Calculations with AM05 in SIESTA are used to find a biaxial strain in the (0001) plane for Hg2TeS (P3m1). At that setting, the strain normal to the plane should equal 1.8 % within 0.2 %. Calculations are available only at the following settings: -2, -1, +1 and +2 %.

We begin at +1 %. The result is -0.9 %.

So far the result is too low. It is known that a crystal that is stretched in a plane usually gets thinner across it. The search therefore moves to -2 %. The value there is 1.8 %. This is within the tolerance. No further run is needed.